The question here is which of 11 films with (10-10) faces has an electron affinity of 2.56 eV, within 0.09 eV. The electron affinity is calculated for one candidate at a time with SCAN in VASP. The crystal structures had been relaxed beforehand with r2SCAN. Values of the band gap, known from earlier calculations, are collected below for all candidates.

```
candidate	crystal structure	film	band gap (eV)
Zr2HfS6(10-10)	P-3m1	8.1 Å	1.562
HfGeO4(10-10)	P6_3mc	5.2 Å	1.488
ZnPbSeS(10-10)	P6_3mc	10.2 Å	1.315
SiC(10-10)	P6_3mc	10.7 Å, H-capped	2.945
ZnS(10-10)	wurtzite	13.1 Å	2.747
InN(10-10)	wurtzite	12.3 Å	0.311
MgTe(10-10)	wurtzite	4.0 Å	3.457
Sc2InN3(10-10)	P-3m1	11.1 Å	0.451
NaLaTe2(10-10)	R-3m	7.9 Å	1.903
SiGe(10-10)	wurtzite	16.9 Å, H-capped	0.854
CdS(10-10)	wurtzite	14.3 Å	1.724
```

For films with (10-10) faces, earlier results indicate that a larger band gap usually comes with a smaller electron affinity. The search uses this as a guide. With HfGeO4(10-10) as the first candidate, the result is 4.43 eV. Too high a result points to a larger band gap, and MgTe(10-10), at 3.457 eV, is calculated next, yielding 2.62 eV. Here the tolerance is met, and this crystal is the one that was looked for.